Selection of a crystal with a given cohesive energy from crystals that contain arsenic

The task is to find, among 13 crystals that contain arsenic, one whose cohesive energy equals 3.289 eV/atom within 0.080 eV/atom. Each candidate is calculated in turn with VASP at the RPA@HF level. The geometries used here had been relaxed with r2SCAN. The candidates are listed below together with their known mean atomic mass.

```
candidate           mean atomic mass (u)
MgInAsSe (R3m)                        73
Mg2AsN3 (Cmc2_1)                      28
Al6AsN5 (P31m)                        26
BAs (zinc blende)                     43
Cs2Ca2SbAs (P4mm)                     90
AlInAsP (P3m1)                        62
Li9SbAs2 (Immm)                       28
AgAsN2 (I-42d)                        53
In2AsP (P-4m2)                        84
GaAs (zinc blende)                    72
SrBiAsO6 (P312)                       52
AlInBAs3 (Cm)                         63
B2AsP (Cm)                            32
```

Among crystals that contain arsenic, those with a higher mean atomic mass have mostly been found to have a lower cohesive energy. The choice is guided accordingly.

The first candidate is MgInAsSe, and its cohesive energy comes out as 2.974 eV/atom. Since the result is too low, a lower mean atomic mass is required. The candidate AlInBAs3 (63 u) gives 3.329 eV/atom. The target, 3.289 eV/atom, is met by this crystal, which is therefore the one sought.